The aim was to find which of 11 crystals that contain scandium had an effective electron mass of 2.054 mₑ, within 0.070 mₑ. The effective electron mass was calculated with PBEsol in VASP 6.6.1 for one candidate at a time.

Values of the minimum direct gap for each candidate were available from earlier calculations and are listed in the following table.

| candidate | structure | minimum direct gap (eV) |
|---|---|---|
| Sc2Al2GaP5 | Imm2 | 1.06 |
| La3ScO6 | Cm | 3.63 |
| Y2ScGaN4 | P-42m | 0.51 |
| LaScTaNbO8 | P2 | 3.64 |
| Y4Sc2GaInN8 | Cm | 0.84 |
| BaSc2HfO6 | P4/mmm | 1.55 |
| Y2Sc2AlInN6 | P2/m | 0.85 |
| Sc2ZnGeO6 | P-6m2 | 0.30 |
| Sc2AlInO6 | P-6m2 | 2.72 |
| ScInO3 | R-3c | 1.89 |
| ScAlIn2N4 | I-4 | 1.90 |

The choice of candidates was guided by earlier results for crystals that contain scandium, in which the effective electron mass was mostly larger where the minimum direct gap was larger.

Starting with ScAlIn2N4, the calculation gave 0.317 mₑ. To raise the result, a candidate with a larger minimum direct gap was selected, namely LaScTaNbO8 (3.64 eV). It gave 2.037 mₑ. This crystal matched the target of 2.054 mₑ, and the search ended after two runs.